I want to find the strain along [001] under uniaxial stress at which B8SbAsP6 (Amm2) has a minimum direct gap of 1.465 eV, to within 0.040 eV. The runs use DD-RSH-CAM in VASP. The crystal structures had been relaxed with HSE06 before these calculations. The calculations can be set up at -3.6, -2.4, -1.2 and 0 %, and at no other settings.

The first run, at 0 %, gives 1.800 eV.

The value from the first run, taken at an end of the range, was too high. The settings left to try all lie on the same side of it. Of these, -1.2 % is next, with a result of 1.730 eV.

Closer, but not there yet. I continue to -2.4 % and get 1.543 eV.

That moved toward the target without reaching it. Going further, to -3.6 %, gives 1.344 eV.

The available settings do not allow a result within the tolerance of the target. The two neighbours -3.6 % and -2.4 % bracket the target of 1.465 eV, but both miss it. The better of them is -2.4 %, with 1.543 eV. Drawing a straight line between their results, the target is reached at about -2.9 %.

Below is the full list of these runs, in the order in which they were run.

| strain (%) | minimum direct gap (eV) |
|---|---|
| 0 | 1.800 |
| -1.2 | 1.730 |
| -2.4 | 1.543 |
| -3.6 | 1.344 |